## Locating a wanted elastic constant C11 among crystals that contain arsenic

This entry identifies which of 9 crystals that contain arsenic has an elastic constant C11 of 147 GPa, within 8 GPa. It calculates the elastic constant C11 for one candidate at a time with PBEsol in the unnamed plane-wave code. Earlier calculations provide the volume per atom of every candidate. The table shows these values.

| candidate | structure | volume per atom (Å³) |
|---|---|---|
| Al5Sb4As | R3m | 27.88 |
| Sc2Ga2As3N | I4/mmm | 17.44 |
| Al5GaAs3P3 | P3m1 | 21.57 |
| Al2Ga4As3P3 | P3m1 | 21.43 |
| Ni2SbAs | P-6m2 | 15.39 |
| NbAs | I4_1md | 17.14 |
| B5SbAsP3 | R3m | 13.15 |
| AlGa2In2As5 | R3m | 24.86 |
| AlIn3As3N | P3m1 | 23.37 |

Among crystals that contain arsenic, a larger volume per atom mostly goes with a lower elastic constant C11, according to earlier results. The search uses this to choose candidates.

A calculation for NbAs, the first candidate, gives an elastic constant C11 of 292 GPa. Since the value lies above the target, the search picks AlGa2In2As5, whose volume per atom of 24.86 Å³ is larger. It gives 112 GPa. A straight line through the last two results reaches the target at a volume per atom near 23.36 Å³. Nearest among those left is AlIn3As3N (23.37 Å³), with a result of 103 GPa. Contrary to the rule of thumb, the value for AlIn3As3N lies further from the target, so other factors besides the volume per atom play a part. Since the value lies below the target, the search picks Al2Ga4As3P3, whose volume per atom of 21.43 Å³ is smaller. It gives 143 GPa. The search ends here, after four runs, with this crystal as the answer.